Search among crystals that contain nickel for a target transverse speed of sound

Goal: find among 12 crystals that contain nickel a crystal whose transverse speed of sound is 2.49 km/s, within 0.07 km/s. Each candidate was calculated separately with PET-OMat-S in UPET 0.3.1. The candidates and their already known mean atomic masses were as follows.

```
candidate    structure  mean atomic mass (u)
CaCoNiSn2        I-4m2                 79.02
Ni2Cu3Ag            Pm                 69.32
MnFe2Ni4Pt        Pmm2                 74.56
MnCoNi2           P3m1                 57.81
Mn2Ni3O5          R-3m                 36.60
MnFe2Co3Ni6       Pmm2                 57.97
Ni3Pt5Si3Ge         Pm                109.03
CoNi2PtSi2        P3m1                 71.26
FeNi4S8           R-3m                 42.08
LaCoNiGe2       P4/mmm                 80.36
InNi3           I4/mmm                 72.72
Co2Ni3            Immm                 58.79
```

We used a trend from earlier results for crystals that contain nickel: those with a higher mean atomic mass mostly have a lower transverse speed of sound. First calculated was Co2Ni3, with a transverse speed of sound of 3.27 km/s. This was too high, so a crystal with a higher mean atomic mass came next: CaCoNiSn2, whose mean atomic mass is 79.02 u. It gave 1.17 km/s. Joining the last two results by a straight line gave a mean atomic mass of about 66.30 u. We took Ni2Cu3Ag, the nearest remaining candidate at 69.32 u, and got 2.43 km/s. So this was the crystal in question, found after three runs.